Objective: a Fermi velocity of 4.90 ×10⁵ m/s ± 0.30 ×10⁵ m/s among 14 crystals that contain manganese. Method: r2SCAN in GPAW, one candidate per run.

The volume per atom of each candidate is known from earlier calculations and is listed below.

| candidate | structure | volume per atom (Å³) |
|---|---|---|
| MnGaCo2 | Heusler | 11.5 |
| NbMn | R-3m | 14.8 |
| Mn2WSn | Heusler | 13.9 |
| MnGa2 | P4/mmm | 16.3 |
| MnIn2 | P4/mmm | 22.5 |
| MnPtSb | half-Heusler | 20.0 |
| MnAlAu2 | Heusler | 16.3 |
| MnSi | CsCl type | 10.7 |
| MnRh | CsCl type | 14.0 |
| MnCo2Si | Heusler | 11.0 |
| MnCo2Sn | Heusler | 13.2 |
| MnAu2Sn | Heusler | 18.8 |
| MnAl2 | P4/mmm | 16.3 |
| MnGaNi2 | Heusler | 12.1 |

Earlier results for crystals that contain manganese show that those with a larger volume per atom mostly have a higher Fermi velocity. This guides the choice of candidates.

1. Starting with MnSi, the calculated Fermi velocity is 4.27 ×10⁵ m/s.
2. Since the result is below target, MnGaCo2 is chosen for its larger volume per atom of 11.5 Å³. It gives 2.26 ×10⁵ m/s.
3. MnGaCo2 deviates from the expected trend: its value moved away from the target. Volume per atom alone does not determine the outcome. Continuing. Since the result is below target, MnAlAu2 is chosen for its larger volume per atom of 16.3 Å³. It gives 9.41 ×10⁵ m/s.
4. A straight line through the two latest points meets the target near a volume per atom of 13.3 Å³, so MnCo2Sn (13.2 Å³) is chosen. Result: 4.86 ×10⁵ m/s.

This crystal meets the target, and no further candidates need to be checked.